This search runs through 10 point defects in crystals that contain indium one by one. It stops at a change in volume per atom of 0.4 %, within 0.1 %. All calculations use GFN1-xTB in tblite.

Known values of the distance to the site's neighbours, from earlier calculations, are as follows:

| candidate | crystal structure | defect | mean distance to neighbours (Å) |
|---|---|---|---|
| AlGa2In2P5 | Cm | Se-doped, cell of 30 atoms | 2.5458 |
| AlInAsP | P3m1 | Te-doped, cell of 36 atoms | 2.7907 |
| Ga2InAs2P | P3m1 | Cd-doped, cell of 24 atoms | 2.6429 |
| Al5In2P7 | R3m | Ge-doped, cell of 42 atoms | 2.4579 |
| In4As3P | P-42m | 8.33% S, +1.6% biaxial strain in the (001) plane | 2.6223 |
| GaInAsP | P3m1 | Pb-doped, cell of 32 atoms | 2.6885 |
| AlInP2 | P3m1 | Sn-doped, cell of 32 atoms | 2.6024 |
| Ga5InAs3P3 | Cm | 11.1% S | 2.5303 |
| Ga2In3As4P | R3m | Hg-doped, cell of 30 atoms | 2.5956 |
| InAs | zinc blende | 3.7% B | 2.1003 |

Among point defects in crystals that contain indium, a larger distance to the site's neighbours mostly goes with a larger change in volume per atom. Earlier results show this. The choice of candidate follows it.

First up: Pb-doped GaInAsP, with a calculated change in volume per atom of 1.6 %. The value lies above the target. A candidate with a smaller distance to the site's neighbours is needed. Ga5InAs3P3 with 11.1% S, at 2.5303 Å, gives 0.4 %. This crystal fits the requirement. No further candidates are needed.